The question is which of 12 single layers has a minimum direct gap within 0.06 eV of 2.64 eV. Calculations with r2SCAN+SOC in the unnamed plane-wave code are made for one candidate after another.

The table below lists the mean nearest-neighbour distance for each candidate. The values come from earlier calculations.

| candidate | mean nearest-neighbour distance (Å) |
|---|---|
| Sn2AsPCl2 | 2.41 |
| PtS2 | 2.39 |
| ZrPtSnSe6 | 2.57 |
| Sn2BiPCl2 | 2.45 |
| Cu2SO4 | 1.59 |
| ZrS2 | 2.57 |
| WS2 | 2.41 |
| HfSe2 | 2.69 |
| CrMoO6 | 1.69 |
| WO2 | 2.03 |
| WMoO6 | 1.77 |
| Sn2SbPCl2 | 2.44 |

Within single layers, earlier results show a trend. Those whose mean nearest-neighbour distance is larger mostly have a minimum direct gap that is smaller. This trend guides which candidate is taken next.

The search starts with PtS2, which gives 2.09 eV. Being below the target, this calls for a candidate with a smaller mean nearest-neighbour distance. WMoO6, at 1.77 Å, gives 2.64 eV. The result meets the target of 2.64 eV within the tolerance. This crystal is the one sought, and the search ends after two runs.